Among 11 crystals of three elements, we look for one with a minimum direct gap of 0.621 eV, to within 0.100 eV. Each candidate is calculated in turn with r2SCAN, using GPAW 26.7.0. The crystal structures were relaxed beforehand with PBE. The table below lists the known mean atomic mass of each candidate.

```
candidate     structure  mean atomic mass (u)
NaNbO3              R3c                 32.78
Y2ZnSe4          spinel                 79.87
Ga3AsP2            P3m1                 57.67
GeSnO4             Cmmm                 42.56
Si2As2O          Cmc2_1                 44.40
GaAlAs2          Pmn2_1                 61.64
ZnP2O6             C2/c                 24.81
TiSO       half-Heusler                 31.98
Mg2GeO4           P-3m1                 26.46
Ta3NbO10           Pmm2                 56.84
B2PN                R3m                 16.65
```

Earlier results for crystals of three elements show that those with a higher mean atomic mass mostly have a smaller minimum direct gap, and this guides the choice.

The search begins with Mg2GeO4, whose minimum direct gap turns out to be 4.024 eV.

The result exceeds the target. Next comes GaAlAs2, with a higher mean atomic mass of 61.64 u, and it gives 1.383 eV.

That is too high, so we turn to a crystal with a higher mean atomic mass: Y2ZnSe4, whose mean atomic mass is 79.87 u. It gives 0.690 eV.

This crystal satisfies the requirement, and we can stop after three runs.